This record follows a search for the biaxial strain in the (111) plane that brings the mean nearest-neighbour distance of Si7C (P-43m) to 2.1045 Å, within 0.0020 Å. All runs used PBEsol in VASP 6.6.1. Results can be looked up for the settings -1.6, -0.8, 0, +0.8 and +1.6 %, but not for any intermediate setting.

The first run, at 0 %, gives 2.1220 Å. The value so far is too high. Since stretching a crystal usually moves its atoms apart, the next run moves to -0.8 %, which gives 2.1113 Å. A linear estimate from the last two runs puts the target near -1.31 %. We use the closest available setting, -1.6 %, and get 2.1008 Å. The closest result is 2.1008 Å, obtained with -1.6 %. That setting and its neighbour form the pair -1.6 % and -0.8 %, whose results bracket 2.1045 Å without either falling within the tolerance. A straight line between them meets the target at approximately -1.32 %.